### Band gap of crystals that contain selenium: search for a set value

Target: a band gap of 0.87 eV within 0.05 eV. Candidates: 11 crystals that contain selenium. Calculations: PW91, GPAW, one at a time. The geometries used here come from a relaxation with PBE.

Candidates and their known mean atomic mass:

```
candidate            mean atomic mass (u)
InSe (Pnnm)                            97
Pb3Se2S (Immm)                        135
Au2Ge2Se5 (P-3m1)                     104
Sc2SeO2 (I4/mmm)                       40
GeSn2Te2Se (P2_1/m)                   107
ZrAu2PbSe4 (Imm2)                     126
In4Se2SI (Cm)                          97
SrZrAu2Se4 (Imm2)                     111
NaGaSe2 (I4/mcm)                       63
ZnHgTeSe (R3m)                        118
Mg2Zn2TeSeS2 (Pm)                      56
```

The choice is guided by earlier results for crystals that contain selenium, in which those with a higher mean atomic mass mostly have a smaller band gap.

The first candidate is Pb3Se2S. Its band gap: 0.48 eV. Since the last result is too low, the next candidate has a lower mean atomic mass: ZnHgTeSe, at 118 u, giving 0.00 eV. With ZnHgTeSe, the result moved away from the target. The rule of thumb fails here, so mean atomic mass is not the only factor. The search continues. Since the last result is too low, the next candidate has a lower mean atomic mass: NaGaSe2, at 63 u, giving 1.60 eV. The result exceeds the target. Next: InSe, whose mean atomic mass is higher (97 u). Result: 0.85 eV. 0.85 eV for InSe is within the tolerance. Search finished after four runs.